# A search over pressure for a chosen lattice parameter a of Ba2TiSnO6 (P4/mmm)

Calculations with LDA in SIESTA were used to determine at which pressure the lattice parameter a of Ba2TiSnO6 (P4/mmm) came to 4.03 Å, within 0.01 Å. Only the settings 0, 2.5, 5 and 10 GPa were available for the runs.

The first value obtained, at 10 GPa, was 3.97 Å. Because pressure usually shortens the lattice parameters, and the value obtained so far was too low, the appropriate next setting was 5 GPa. It gave 4.00 Å. A straight line through the last two runs reached the target at about 0.0 GPa. The nearest available setting was 0 GPa, which gave 4.03 Å. At 0 GPa the result, 4.03 Å, met the target, so no further runs were needed beyond these three runs.